# Which of the crystals of space group P6_3/mmc has the wanted mean nearest-neighbour distance

We look for a crystal with a mean nearest-neighbour distance of 2.1627 Å, allowing 0.0400 Å. There are 11 candidates, all crystals of space group P6_3/mmc. The calculations use PET-MAD-S 1.6 in UPET, one candidate at a time. The table below gives the known mean atomic mass of each candidate.

| candidate | mean atomic mass (u) |
|---|---|
| K2InAs | 67 |
| BaZrSe3 | 93 |
| K2AgAs | 65 |
| Ti4AlN3 | 33 |
| Pd | 106 |
| Na3Bi | 69 |
| CsBr | 106 |
| LuYO3 | 62 |
| BaZrS3 | 65 |
| BaZrTe3 | 122 |
| Zr2SN2 | 49 |

We choose by mean atomic mass. For crystals of space group P6_3/mmc, a higher mean atomic mass has mostly gone with a larger mean nearest-neighbour distance.

The calculation for Zr2SN2 comes first. It gives a mean nearest-neighbour distance of 2.2760 Å. That is too high. So a crystal with a lower mean atomic mass is next: Ti4AlN3, with 33 u. It gives 2.1805 Å. So this is the crystal we wanted. It meets 2.1627 Å.